Exercise: which of 12 gallium-doped crystals has a maximum gap near the Fermi level of 1.532 eV, within 0.200 eV? The maximum gap near the Fermi level is calculated with HSE06 in the unnamed plane-wave code, one candidate at a time. The table lists the distance to the site's neighbours for each candidate. These values come from earlier calculations.

```
candidate    crystal structure                      defect  mean distance to neighbours (Å)
MgHg3Te4                 I-42m  Ga-doped, cell of 32 atoms                           2.7159
ScZn3AlO6                  R3m  Ga-doped, cell of 44 atoms                           1.8842
SiS2                     I-42d  Ga-doped, cell of 24 atoms                           2.2795
YAl3B4O12                  R32  Ga-doped, cell of 40 atoms                           1.7600
Al6C3N2                   R-3m  Ga-doped, cell of 44 atoms                           1.9314
AlAgTe2                  I-42d  Ga-doped, cell of 32 atoms                           2.6414
InBiO3                     R3c  Ga-doped, cell of 40 atoms                           2.0575
Y2Si2O7                 P2_1/m  Ga-doped, cell of 44 atoms                           1.8089
BaSc2Se4O12                P-1  Ga-doped, cell of 38 atoms                           1.7626
CdSnO3                    Pnma  Ga-doped, cell of 40 atoms                           2.0054
Ca2Sn3O8                  C2/m  Ga-doped, cell of 26 atoms                           1.9933
ZnWO4                     P2/c  Ga-doped, cell of 24 atoms                           2.0355
```

What do earlier results tell us? For gallium-doped crystals, the maximum gap near the Fermi level is mostly smaller when the distance to the site's neighbours is larger. We pick candidates with this in mind. We start with Ga-doped ZnWO4. The result is 4.210 eV. This is too high. So we pick a crystal with a larger distance to the site's neighbours: Ga-doped MgHg3Te4, with 2.7159 Å. It gives 0.649 eV. The last two results define a straight line. On it, the target falls at a distance to the site's neighbours of about 2.5472 Å. Ga-doped AlAgTe2 comes closest, with 2.6414 Å, and gives 1.905 eV. After three runs, the search ends without a match for 1.532 eV. The distance to the site's neighbours we need lies between 2.6414 Å and 2.7159 Å. This follows from the results and the rule that guided the search. No untried candidate lies in that window. The closest value we found was 1.905 eV, for Ga-doped AlAgTe2.